I want to know at what pressure the volume per atom of NbP (I4_1md) comes to 15.72 Å³, within 0.04 Å³, and I determine this from r2SCAN calculations run in VASP 6.6.1. For this check, calculations are possible at 0, 3, 6 and 12 GPa only, and I cannot add intermediate settings.

My first setting was 0 GPa, which gives 15.94 Å³.

The value so far is too high. Since pressure lowers the volume per atom, I moved to 3 GPa, which gave 15.70 Å³.

This is close enough to the target of 15.72 Å³, and the search ends after two runs.

If I interpolate between the runs, 15.72 Å³ itself would fall at about 2.75 GPa.